Calculations with SevenNet-0 in SevenNet are used to find the biaxial strain in the (0001) plane for which InAlSb2 (P3m1) attains a mean nearest-neighbour distance of 2.741 Å, to within 0.001 Å. The settings considered here are restricted to -1.2, 0, +1.2 and +2.4 %.

At 0 %, a value of 2.747 Å is obtained. It is known that stretching a crystal usually moves its atoms apart. With the current value too high, the calculation was therefore repeated at -1.2 %, which yielded 2.741 Å. With 2.741 Å at -1.2 %, the target is met within the tolerance.